# Matching a target minimum optical phonon frequency among crystals of space group P3m1

To identify which of 8 crystals of space group P3m1 has a minimum optical phonon frequency of 86 cm⁻¹ within 2 cm⁻¹, we calculate the candidates one at a time with PBE+D3 in CP2K. For each candidate, the mean nearest-neighbour distance is known from earlier calculations and appears in the table below.

| candidate | mean nearest-neighbour distance (Å) |
|---|---|
| ZnCdSe2 | 2.52 |
| CdZnS2 | 2.39 |
| Al3SbAsP | 2.46 |
| GaAlP2 | 2.37 |
| GaAlN2 | 1.91 |
| GaAlSb2 | 2.68 |
| BaGaGeH | 2.17 |
| GaAlAs2 | 2.47 |

In earlier results for crystals of space group P3m1, the minimum optical phonon frequency is mostly lower where the mean nearest-neighbour distance is larger. This guides which candidate we examine next.

A first calculation for GaAlP2 gives 123 cm⁻¹. The value exceeds the target, and we choose ZnCdSe2, whose mean nearest-neighbour distance is larger at 2.52 Å. It gives 63 cm⁻¹. The straight line through the last two results meets the target at a mean nearest-neighbour distance of about 2.46 Å, so Al3SbAsP, with 2.46 Å, comes next. It gives 55 cm⁻¹. The calculation for Al3SbAsP runs against the rule of thumb and moves away from the target, so factors besides mean nearest-neighbour distance play a role. We continue. To bring the value up, we select CdZnS2, whose mean nearest-neighbour distance of 2.39 Å is smaller, and obtain 85 cm⁻¹. This crystal is the one sought, and the search ends.